Tuning the maximum zone-centre phonon frequency without LO shift of ZrHf3O8 (Amm2) by strain along [001] under uniaxial stress

The target is a maximum zone-centre phonon frequency without LO shift of 683.7 cm⁻¹ for ZrHf3O8 (Amm2), with a tolerance of 0.6 cm⁻¹. We vary the strain along [001] under uniaxial stress and compute each setting with PBEsol in VASP. We restrict the calculations to the settings 0, +1, +2 and +3 %, since the setup admits no others.

The first run, at +3 %, gives 691.2 cm⁻¹. The first run uses the outermost setting and returns a value that is too high, so every remaining candidate lies on one side of it. The next run uses +1 % and gives 683.7 cm⁻¹. With this result inside the tolerance around the target of 683.7 cm⁻¹, the search concludes after two runs.